Calculations with the unnamed plane-wave code at the PBEsol level are applied to 8 crystals that contain arsenic, one at a time, to find a crystal whose formation energy is -0.490 eV/atom within 0.050 eV/atom. The table below gives the mean atomic mass of each candidate, which is known beforehand.

```
candidate	structure	mean atomic mass (u)
Al2In4As5P	P3m1	76.6
Ga2In4As3N3	P3m1	72.1
Ba2Zn3As2O2	I4/mmm	72.5
AlGa5As3PN2	Pm	54.9
In6As5P	P3m1	91.2
Ni4BiAs3P4	P1	66.0
Al5As4P	Imm2	46.6
Sr6Li2SbAsO12	R-3	42.2
```

Earlier results for crystals that contain arsenic show that those with a higher mean atomic mass mostly have a higher formation energy, and this trend guided the choice of candidates.

1. Beginning with Ga2In4As3N3, one obtains a formation energy of 0.048 eV/atom.
2. Too high a result leads next to Ni4BiAs3P4, whose mean atomic mass of 66.0 u is lower, and the calculation gives -0.284 eV/atom.
3. As the result exceeds the target, the search turns to a crystal with a lower mean atomic mass, namely Al5As4P (46.6 u), and obtains -0.464 eV/atom.

This value matches the target of -0.490 eV/atom within the tolerance, so this crystal is the one sought.